A screen of crystals of space group I-4 by minimum direct gap

To find which of 9 crystals of space group I-4 reached a minimum direct gap of 2.2 eV, within 0.1 eV, candidates were calculated singly with r2SCAN in VASP 6.6.1. All crystal structures had been relaxed beforehand using LDA.

The mean atomic mass was already known for every candidate, as the table below lists.

| candidate | mean atomic mass (u) |
|---|---|
| In2CdTe4 | 121.78 |
| SiGe5N8 | 35.95 |
| SrTiSnPbO6 | 55.74 |
| MgGePb2N4 | 70.92 |
| ZrSi5N8 | 24.55 |
| SrHfTiPbO6 | 61.72 |
| Ge5SnN8 | 42.42 |
| HfGe5N8 | 46.69 |
| In2HgTe4 | 134.38 |

Previous calculations on crystals of space group I-4 had shown a tendency for the minimum direct gap to be smaller when the mean atomic mass was higher. That tendency guided which candidate came next.

First came In2HgTe4, and its minimum direct gap turned out to be 1.0 eV. The result fell short, so a crystal with a lower mean atomic mass came next. MgGePb2N4, at 70.92 u, gave 0.7 eV. Contrary to the rule of thumb, MgGePb2N4 took the value further from the target. The mean atomic mass alone did not decide the outcome, and the search continued. Since the value was below the target, SiGe5N8 was tried next, with a lower mean atomic mass of 35.95 u. The result was 3.1 eV. According to a linear estimate, the target corresponded to a mean atomic mass of about 49.06 u. The best match left was HfGe5N8, at 46.69 u, giving 2.2 eV. This was the crystal in question, since its value lay within the tolerance of the target.